Task: find the thickness of a film with (110) faces that brings the minimum direct gap of CdTe (zinc blende) to 2.400 eV. The result may deviate by 0.030 eV. We compute with GLLB-SC in GPAW 26.7.0. The crystal structures were relaxed beforehand with PBE. Only the following settings can be computed: 7, 9.3, 11.7 and 14 Å.

The search begins at 11.7 Å. This gives 2.175 eV. This is too low. One run does not show which way to go. A second run at 14 Å gives 2.030 eV. This moved away from the target. We turn around and try 9.3 Å. The value is 2.389 eV. This is within the tolerance. The search ends.